At which share of Ti replaced by Zr does the volume per atom of TiN (rock salt) reach 10.91 Å³, to within 0.10 Å³? Calculations with PBE in GPAW are used to find out. Only the settings 0, 25, 50, 75 and 100 % are available for calculation.

A first calculation at 100 % yields 12.05 Å³. With the first setting already at the limit of the range and its result too high, every remaining candidate lies on one side. Next in line is 75 %, with a result of 11.54 Å³. From the last two runs, a linear estimate places the target near 44 %. The run at 50 %, the nearest available, yields 10.97 Å³. This is within the tolerance of the target, and the search is complete.